The task is to find, among 10 crystals of three elements, a crystal with a maximum zone-centre phonon frequency without LO shift of 637 cm⁻¹, within 20 cm⁻¹. Candidates are calculated one after another with SevenNet-l3i5 in SevenNet 0.13.0.

Values of the mean nearest-neighbour distance from earlier calculations are available for all candidates and are listed below.

```
candidate,structure,mean nearest-neighbour distance (Å)
CeAl2Ir2,I4/mmm,2.63
In2CuSn2,C2/c,2.79
Hf3Ti5N8,P-4m2,2.16
ScNbO4,P-4m2,2.03
K2CaF4,I4/mmm,2.33
AlAuSe2,P3m1,2.49
NbTeF2,P4/mmm,2.24
Na7InO4,Cmmm,2.31
AuPdSn4,P4/mmm,2.86
Ta3AgO8,Pmmn,1.93
```

Among crystals of three elements, a larger mean nearest-neighbour distance has mostly been found together with a lower maximum zone-centre phonon frequency without LO shift in earlier results. The search makes use of this.

The first candidate is K2CaF4, and its maximum zone-centre phonon frequency without LO shift comes out as 414 cm⁻¹. This is too low, so a crystal with a smaller mean nearest-neighbour distance is chosen next: ScNbO4, with a mean nearest-neighbour distance of 2.03 Å. It gives 628 cm⁻¹. Since this is within the tolerance, this crystal is the one that was looked for.